Which of these 11 crystals that contain oxygen comes to a band gap of 1.917 eV within 0.080 eV? Candidates are taken one at a time, with rev-vdW-DF2 calculations in VASP 6.6.1. For each candidate, the formation energy from previous calculations is listed below.

| candidate | structure | formation energy (eV/atom) |
|---|---|---|
| MgSn7O8 | R3m | −1.44 |
| ZnCdH4O4 | P2/m | −1.15 |
| Sb2O3 | Cmcm | −1.21 |
| MgHfO3 | P4mm | −3.07 |
| Cu2GeSnO4 | Cm | −0.90 |
| MgGe2Sn3O6 | P4mm | −1.52 |
| SiPb5O8 | P-1 | −1.50 |
| LaScO3 | P2/m | −3.58 |
| CdH2O2 | P-3m1 | −1.11 |
| Sb2AsO2 | C2/m | −0.84 |
| CuO2 | Fmmm | −0.02 |

Among crystals that contain oxygen, a higher formation energy has mostly gone with a smaller band gap in earlier results. The search uses this as a guide.

First up is MgGe2Sn3O6, which gives 1.368 eV.

That is too low, so a crystal with a lower formation energy is next: MgHfO3, whose formation energy is −3.07 eV/atom. It gives 1.961 eV.

This crystal meets the target of 1.917 eV, so no further candidates need checking.